### Picking a candidate from sheets that contain magnesium with a given ionisation energy

The question is which of 8 sheets that contain magnesium has an ionisation energy of 5.67 eV, within 0.10 eV. The ionisation energy is calculated with PBE in GPAW, one candidate at a time. The crystal structures were relaxed beforehand with PBEsol, not with the method used for these values. Here are the band gaps of the candidates, taken from calculations done before:

```
candidate  band gap (eV)
CaMgCl4              5.6
MgZnBr4              3.9
MgCdCl4              4.4
MgAl2Se4             1.4
MgHgCl4              3.0
MgZnCl4              4.9
MgSc2Se4             1.5
MgTiO3               3.6
```

Among sheets that contain magnesium, a larger band gap has mostly gone together with a higher ionisation energy in earlier results, and we can use that to pick candidates.

The calculation for MgZnBr4, the first candidate, gives 7.16 eV.

To bring the value down, the next candidate needs a smaller band gap. That is MgHgCl4, with 3.0 eV, which gives 7.55 eV.

The result for MgHgCl4 moved away from the target. The band gap is a guide here, not the whole story. We are above the target, so I chose MgAl2Se4, which has a smaller band gap (1.4 eV). The calculation gives 4.68 eV.

Drawing a straight line through the last two points, the target sits near a band gap of 2.0 eV. The closest remaining crystal is MgSc2Se4, at 1.5 eV, which gives 5.67 eV.

With 5.67 eV, MgSc2Se4 is close enough to 5.67 eV. The search needed four runs.